We are looking for an electron affinity of 4.18 eV, within 0.07 eV, among 15 films that contain sulfur. The electron affinity is calculated for one crystal at a time, with PBE in GPAW 26.7.0.

Earlier calculations give the band gap for each candidate, as listed here.

| candidate | crystal structure | film | band gap (eV) |
|---|---|---|---|
| ZnS(11-20) | P6_3mc | 7.7 Å | 2.571 |
| HfPtSe2S2(110) | Imm2 | 10.6 Å | 0.253 |
| K2S3(100) | Cmc2_1 | 14.7 Å | 1.293 |
| Cd3TeSeS(100) | Imm2 | 6.6 Å | 1.213 |
| MgZn2SeS2(11-20) | P3m1 | 4.0 Å | 2.745 |
| Zn4Te2SeS(010) | Cm | 4.2 Å | 2.477 |
| Ga2SeS2(100) | Imm2 | 7.5 Å | 2.223 |
| CuAgS(010) | Cmcm | 6.8 Å | 0.685 |
| In2CS(11-20) | R3m | 9.6 Å | 0.260 |
| Li3PSe2S2(110) | Fmm2 | 11.6 Å | 2.200 |
| HgS(10-10) | wurtzite | 7.4 Å | 0.727 |
| Li2ScBiS4(010) | C2/m | 7.6 Å | 2.414 |
| ZnCd2S3(100) | I-4m2 | 6.1 Å | 1.792 |
| Sn2SeS(100) | Pmn2_1 | 4.1 Å | 0.885 |
| Pb5Se4S(010) | Immm | 12.4 Å | 1.030 |

To choose the next candidate, we use a trend from earlier results for films that contain sulfur: where the band gap is larger, the electron affinity is mostly smaller.

1. The first candidate is Sn2SeS(100). Its electron affinity comes out as 4.03 eV.
2. This is too low, so a crystal with a smaller band gap is chosen next: CuAgS(010), with a band gap of 0.685 eV. It gives 4.24 eV.

This crystal meets the target, and we have found it after two runs.